For SrBi2O6 (P-31m), the strain along [11-20] under uniaxial stress is to be found at which the median optical transition energy equals 6.90 eV within 0.01 eV. To this end, a series of calculations is performed in VASP 6.6.1 with MS1. Runs were possible at 0, +1, +2 and +3 % only, and the discussion below is confined to these settings.

A first run is made at 0 %, yielding 7.14 eV. With the initial run placed at the end of the range and its result lying above the target, every remaining candidate setting lies on a single side. Of these, +2 % is taken next, and it gives 6.99 eV.

A linear estimate based on the last two runs places the target near +3.2 %. The closest setting that can be used is +3 %, and there the result is 6.90 eV. With this result, the target of 6.90 eV is met within the tolerance, and the search concludes after three runs.